### Finding a wanted minimum direct gap among crystals of two elements

Among 11 crystals of two elements, we look for a minimum direct gap of 3.989 eV, give or take 0.200 eV. The candidates are calculated one after another using PBE+D3(BJ) in CP2K. The geometries used here come from an earlier relaxation with PBE.

For every candidate, the mean atomic mass is already known and listed here.

```json
[
  {"candidate": "Al2O3", "structure": "R-3c", "mean atomic mass (u)": 20.4},
  {"candidate": "Li3Bi", "structure": "P6_3/mmc", "mean atomic mass (u)": 57.4},
  {"candidate": "In2O3", "structure": "R-3c", "mean atomic mass (u)": 55.5},
  {"candidate": "Cs2O", "structure": "R-3m", "mean atomic mass (u)": 93.9},
  {"candidate": "CdS", "structure": "P6_3mc", "mean atomic mass (u)": 72.2},
  {"candidate": "La2O3", "structure": "Pnma", "mean atomic mass (u)": 65.2},
  {"candidate": "ZnS", "structure": "zinc blende", "mean atomic mass (u)": 48.7},
  {"candidate": "Bi2Se3", "structure": "Pnma", "mean atomic mass (u)": 131.0},
  {"candidate": "BaSi2", "structure": "Pnma", "mean atomic mass (u)": 64.5},
  {"candidate": "SiO2", "structure": "Cc", "mean atomic mass (u)": 20.0},
  {"candidate": "CO2", "structure": "P6_222", "mean atomic mass (u)": 14.7}
]
```

Among crystals of two elements, a higher mean atomic mass has mostly gone with a smaller minimum direct gap in earlier results, which helps us decide what to try. For CO2, the first candidate, we obtain 6.127 eV. We need to come down, so we try a higher mean atomic mass: ZnS at 48.7 u, which gives 1.969 eV. A straight line through the last two results puts the target at a mean atomic mass of about 32.2 u. Of the crystals left, Al2O3 comes nearest, at 20.4 u, and gives 5.875 eV. After three runs, the search ends without a match. Judging by the results so far and the rule that guided the search, the crystal we want should have a mean atomic mass between 20.4 u and 48.7 u, but none of the untried candidates falls in that range. The closest result came from Al2O3, at 5.875 eV.